### Screening crystals that contain nitrogen by minimum direct gap

Which of 11 crystals that contain nitrogen has a minimum direct gap of 3.8 eV, to within 0.1 eV? We calculate the minimum direct gap one candidate at a time with HSE06@PBE in GPAW. The crystal structures were relaxed beforehand with LDA. Below, each candidate is shown with its mean atomic mass, which is known beforehand.

| candidate | mean atomic mass (u) |
|---|---|
| Si4GePbN8 (R3m) | 36.02 |
| Hf5SiN8 (I-4) | 73.76 |
| Zr3N4 (Fd-3m) | 47.10 |
| Cs2Zn3SN2 (P6/mmm) | 65.25 |
| GaB2PN2 (P3m1) | 25.06 |
| Ta3Al3N8 (P-6) | 52.56 |
| Si5GeN8 (I-4) | 23.22 |
| Li2TaSbN4 (C2/m) | 46.58 |
| Al5InN6 (P3m1) | 27.81 |
| AlN (wurtzite) | 20.49 |
| Al4GaInN6 (P3m1) | 31.38 |

Among crystals that contain nitrogen, a higher mean atomic mass has in earlier results mostly gone with a smaller minimum direct gap, and we use this to pick the next candidate.

1. The search begins with Li2TaSbN4. Its calculated minimum direct gap is 2.2 eV.
2. The result is below the target. Next is GaB2PN2, with a lower mean atomic mass of 25.06 u, which gives 2.3 eV.
3. That falls short. A crystal with a lower mean atomic mass is next, namely AlN at 20.49 u, giving 5.7 eV.
4. A straight line through the last two points reaches the target at a mean atomic mass near 23.04 u. The best match left is Si5GeN8, with a mean atomic mass of 23.22 u, which gives 5.5 eV.

The search ends here without a match. Going by the results so far and the rule that guided the search, the crystal we want should have a mean atomic mass between 23.22 u and 25.06 u, but none of the candidates we have not yet tried falls in that range. The closest result was that of GaB2PN2, at 2.3 eV.